Among 12 crystals of three elements, a crystal is sought whose mean nearest-neighbour distance lies within 0.02 Å of 2.71 Å. The mean nearest-neighbour distance is obtained candidate by candidate from r2SCAN calculations in VASP 6.6.1.

The table below gives the known mean atomic mass for every candidate.

```
candidate         mean atomic mass (u)
SnSiO4 (P321)                       35
Hf3Si3P8 (Imm2)                     62
ZrTiRe4 (P6_3mc)                   147
In3As2P (Cmc2_1)                    88
Si10GeC (Cm)                        30
Cu2SiP2 (Pmmm)                      43
Zn2PbN2 (P2/m)                      73
Ni2SeS (P-6m2)                      57
Cs4Bi3Cl3 (Cm)                     126
Ge5Sn2C (P3m1)                      77
CdHg4Se5 (Imm2)                    131
Hg7Se3S4 (R3m)                     126
```

The choice among the candidates draws on earlier results for crystals of three elements, in which those with a higher mean atomic mass mostly also have a larger mean nearest-neighbour distance.

The first candidate is Ni2SeS, whose mean nearest-neighbour distance comes out as 2.41 Å. As the value is too low, the search moved to a higher mean atomic mass, taking In3As2P (88 u). The outcome was 2.59 Å. The last result is too low, so a crystal with a higher mean atomic mass was taken next: Hg7Se3S4, with a mean atomic mass of 126 u. It gave 2.60 Å. Since the value falls short of the target, the next candidate was chosen with a higher mean atomic mass. This is CdHg4Se5, at 131 u, and the result was 2.67 Å. Because the result is too low, a candidate with a higher mean atomic mass followed, namely ZrTiRe4 with 147 u. The calculated value is 2.71 Å. This crystal is therefore the one sought, and the search is concluded after five runs.